The objective was a transverse strain of 0.13 % (tolerance 0.02 %) for B3PN2 (Imm2), adjusted through the strain along [100] under uniaxial stress. Runs were done in Quantum ESPRESSO with LDA. Runs were restricted to -1.6, -0.8, +0.8 and +1.6 %.

The first run, at −0.8 %, gave 0.09 %. It was known that a crystal that is stretched in one direction usually shrinks across it. As the current value was too low, the search moved to −1.6 %, which gave 0.19 %. Between the neighbouring settings −1.6 % and −0.8 % the result crossed 0.13 %, but no available setting came within the tolerance. The best result was 0.09 %, from −0.8 %. A linear estimate placed the crossing near −1.12 %.